### Searching among films with (11-20) faces for a given electron affinity

Our search covers 15 films with (11-20) faces. The target is an electron affinity of 1.64 eV with a tolerance of 0.10 eV. Each step is one calculation with HSE06 in VASP 6.6.1. These results rest on structures relaxed with PBEsol, which is another method than the one used here.

Earlier calculations give the band gap of each candidate. The table below lists these values.

```
candidate        crystal structure    film  band gap (eV)
AlGaSbAs(11-20)                R3m  10.5 Å           1.13
CuCl(11-20)               wurtzite   7.4 Å           3.02
Ge2SnSe3(11-20)               P3m1   8.0 Å           1.15
MgZnO2(11-20)                 P3m1   6.5 Å           3.89
MgSnCS(11-20)                  R3m   3.8 Å           1.63
Sc3C2F(11-20)                P-3m1   8.3 Å           1.11
Al4AsP3(11-20)                 R3m   9.8 Å           1.56
Ge2SnS3(11-20)                P3m1   3.8 Å           1.68
ZrSiC2(11-20)                  R3m   9.9 Å           1.46
GaAlAs2(11-20)                P3m1  10.0 Å           1.95
KLuF4(11-20)                  R-3m   5.9 Å           8.30
ScGaN2(11-20)                 P3m1   6.7 Å           3.05
LiNbS2(11-20)             P6_3/mmc   8.3 Å           0.65
YScAlN3(11-20)                P3m1   6.4 Å           2.23
Mg2AsCl(11-20)                 R3m  10.9 Å           1.44
```

A trend from earlier results guides the choice. Among films with (11-20) faces, those whose band gap is larger mostly have an electron affinity that is smaller.

The search opens with LiNbS2(11-20), whose electron affinity turns out to be 3.77 eV.

Too high. To bring the value down, we move to a larger band gap. The next candidate is MgZnO2(11-20) with 3.89 eV, and it gives 3.06 eV.

The value is above the target. We therefore choose KLuF4(11-20), which has a larger band gap of 8.30 eV, and obtain 1.65 eV.

We are now within the tolerance, so this is the crystal the search was meant to find.